Wanted is the pressure at which the density of Ni3Si (Cu3Au type) comes to 7.857 g/cm³, give or take 0.020 g/cm³. The answer comes from calculations with revPBE in GPAW 26.7.0. Results can be obtained at 0, 2.5, 5 and 10 GPa only.

A first calculation at 0 GPa yields 7.731 g/cm³. So far the value is too low. It is known that pressure raises the density. This points to 2.5 GPa as the next setting. The result is 7.824 g/cm³. The step helped but did not reach the target. A further step to 5 GPa gives 7.912 g/cm³. The results for 2.5 GPa and 5 GPa lie on either side of 7.857 g/cm³. These are neighbouring settings. Neither falls within the tolerance. The closer result comes from 2.5 GPa: 7.824 g/cm³. A straight line between them would reach 7.857 g/cm³ near 3.4 GPa.